# Finding a target electron affinity among films with (11-20) faces

Target: an electron affinity of 4.851 eV, tolerance 0.200 eV, among 10 films with (11-20) faces. The calculations use HSE06@PBE in GPAW 26.7.0 and treat one candidate at a time. Structure relaxation precedes these calculations and uses LDA.

The band gap of each candidate is known from earlier calculations and appears below.

| candidate | crystal structure | film | band gap (eV) |
|---|---|---|---|
| MgSnO3(11-20) | R-3 | 10.5 Å | 3.08 |
| LaYO3(11-20) | P-3m1 | 7.5 Å | 4.10 |
| GaAlN2(11-20) | P3m1 | 7.8 Å | 3.49 |
| Y3C2Br(11-20) | P-3m1 | 7.2 Å | 1.09 |
| AlGa2P3(11-20) | P3m1 | 5.7 Å | 1.07 |
| Zn2SeS(11-20) | P3m1 | 3.8 Å | 3.95 |
| CaHfO2F2(11-20) | R3m | 7.3 Å | 6.24 |
| AlGaO3(11-20) | R3c | 9.7 Å | 4.12 |
| BN(11-20) | wurtzite | 7.7 Å | 5.44 |
| MgHgSe2(11-20) | P3m1 | 8.5 Å | 2.33 |

Earlier results for films with (11-20) faces show a trend: as the band gap grows, the electron affinity mostly falls. This trend steers the choice of the next candidate.

The search begins with MgHgSe2(11-20), whose electron affinity is 4.008 eV. That is too low, so the next candidate has a smaller band gap: Y3C2Br(11-20), at 1.09 eV. It gives 1.846 eV. The result for Y3C2Br(11-20) moves away from the target, against the rule of thumb, so the band gap does not decide everything. Since the value is too low, we choose AlGa2P3(11-20), whose band gap is smaller at 1.07 eV. Its result is 4.882 eV. The result matches the target of 4.851 eV within the tolerance. This is the crystal the search looks for.